For SnSe (rock salt), the share of Sn replaced by Mg is varied until the mean nearest-neighbour distance is 2.915 Å within 0.010 Å. Each run is a PBE calculation in VASP. Possible settings: 0, 25, 50, 75 and 100 % only.

First run at 100 % gives 2.752 Å. Result too low at the extreme setting used first. Only one side is left to try, starting with 50 %: 2.914 Å. This is within the tolerance, so the search ends.